# Adjusting the biaxial strain in the (110) plane to reach a required band gap of Al2Ga3InP6 (P-4m2)

For Al2Ga3InP6 (P-4m2), the biaxial strain in the (110) plane is sought at which the band gap comes to 1.192 eV (within 0.010 eV). Calculations with LDA in GPAW 26.7.0 were used for this. Geometries were taken from a previous relaxation with PBEsol. Runs can only be performed at the following settings: -3, -2, -1 and 0 %.

The initial run was done at 0 % and yields 1.280 eV. -2 % was taken next, giving 1.099 eV. This follows because the first run, made at an extreme setting, was too high, so only settings on one side were left. From a straight line through the two most recent results, the target should be met near -1.0 %. The run was made at -1 %, the nearest possible setting, giving 1.191 eV. This falls within the tolerance, so the search is complete after three runs.